Which strain along [100] under uniaxial stress gives GaInTeSe (Ima2) the wanted volume per atom

The aim is the strain along [100] under uniaxial stress at which the volume per atom of GaInTeSe (Ima2) comes to 29.753 Å³, within 0.020 Å³. The runs use MACE-MPA-0 in MACE. Calculations are available only at -1, 0, +1 and +2 %.

At 0 %, the first run yields 29.520 Å³. So far the result is too low. Because stretching a crystal usually gives it more volume, the search moves to +1 %. The result there is 29.629 Å³.

By a linear estimate the target lies at about +2.1 %. The run at +2 %, the nearest setting, gives 29.742 Å³. This is within the tolerance, so the search ends.